Here the task is to find, among 16 crystals that contain silicon, a crystal with a minimum optical phonon frequency of 63.47 cm⁻¹, within 5.00 cm⁻¹. The minimum optical phonon frequency is calculated in UPET 0.3.1 with PET-OMAD-S, candidate by candidate. The volume per atom of every candidate is known from previous calculations and is collected in the following table.

| candidate | structure | volume per atom (Å³) |
|---|---|---|
| Y6SiPbC2 | P4/mmm | 22.2 |
| TaSi3Ge3C | P3m1 | 18.5 |
| TaPtSi | Pnma | 14.9 |
| HfNbSi4 | F222 | 15.1 |
| W4Si3Ge5 | Imm2 | 14.3 |
| ZrTiSi2Ge2 | F222 | 15.9 |
| NbV2Si6 | C222 | 13.1 |
| TiSi3C4 | Amm2 | 11.0 |
| W2SiC | P-6m2 | 12.3 |
| Si3Ge2SnC2 | Cm | 15.8 |
| TcSi | P2_13 | 13.2 |
| Si7C | Amm2 | 17.2 |
| Zr2TiNbSi8 | Amm2 | 15.3 |
| La3Si2N3O4 | I-4m2 | 11.9 |
| ZrPtSi2 | Pmc2_1 | 16.2 |
| Si4Ge3Sn2C3 | P3m1 | 17.3 |

Earlier results for crystals that contain silicon show that those with a larger volume per atom mostly have a lower minimum optical phonon frequency. This relation guides the choice among the candidates.

First, Si4Ge3Sn2C3 is calculated. Its minimum optical phonon frequency comes out as 46.83 cm⁻¹. To raise the value, a crystal with a smaller volume per atom is needed. ZrPtSi2, with 16.2 Å³, gives 61.17 cm⁻¹. ZrPtSi2 meets the target with 61.17 cm⁻¹, after two runs.